Among 13 crystals of four elements, we look for one that reaches an effective electron mass of 0.519 mₑ, within 0.060 mₑ, calculating each candidate with HSE06+D3 in VASP 6.6.1. The table below lists the minimum direct gap of every candidate, taken from earlier calculations.

```
candidate           minimum direct gap (eV)
TiN2O6F2 (P-3m1)                       3.01
H4CSN2 (Pmc2_1)                        4.60
FeSn2C6N6 (P-3)                        4.98
SnH9C3I (P2_1/m)                       5.24
H4CN2O (P-42_1m)                       6.69
H5C5N3O (P-1)                          3.93
H4CSN2 (P2_1/c)                        5.64
TiAs2O6F2 (P-3m1)                      4.28
HC4NCl (P-1)                           2.39
SnH9C3Cl (P2_1/m)                      6.06
H4SeCN2 (P2_12_12)                     4.38
SnH9C3Br (P2_1/m)                      5.72
H4SeCN2 (Pnma)                         4.24
```

The choice follows a trend from earlier results for crystals of four elements: those with a larger minimum direct gap mostly have a smaller effective electron mass. A first calculation for TiAs2O6F2 yields 0.970 mₑ. The result lies above the target. We therefore turn to H4CSN2 (Pmc2_1), whose minimum direct gap of 4.60 eV is larger, and obtain 1.945 mₑ. H4CSN2 (Pmc2_1) does not follow the rule of thumb: its result lies further from the target, so more than the minimum direct gap matters. Since the value is too high, we choose H4CSN2 (P2_1/c), with a larger minimum direct gap of 5.64 eV. The calculation gives 1.107 mₑ. From a straight line through the last two results, the target corresponds to a minimum direct gap of about 6.37 eV. Of the crystals left, SnH9C3Cl (6.06 eV) fits best and returns 0.561 mₑ. So the search ends here, with the crystal it looks for.